For Ti2AlC (P6_3/mmc), we seek the strain along [1-100] under uniaxial stress that brings the mean nearest-neighbour distance to 2.2456 Å, allowing a deviation of 0.0020 Å. The values come from unnamed-code calculations with LDA. Calculations are available at -3, -2, -1 and 0 % and at no other settings.

The search opens with a run at 0 %, which gives 2.2665 Å. With the current result too high, the next step follows from the fact that stretching a crystal usually moves its atoms apart. That step is −1 %, and its value is 2.2580 Å. A straight line through the last two runs reaches the target at about −2.5 %. The nearest available setting is −2 %, which gives 2.2498 Å. The change was right in direction but too small. A run at −3 %, further along, yields 2.2418 Å. Although the results for the neighbouring settings −3 % and −2 % enclose the target of 2.2456 Å, both remain outside the tolerance. The best of them is −3 %, which gives 2.2418 Å. By linear interpolation the target would be reached at about −2.5 %.

Each of the runs discussed so far appears in the table that follows, arranged in order of execution.

| strain (%) | mean nearest-neighbour distance (Å) |
|---|---|
| 0 | 2.2665 |
| −1 | 2.2580 |
| −2 | 2.2498 |
| −3 | 2.2418 |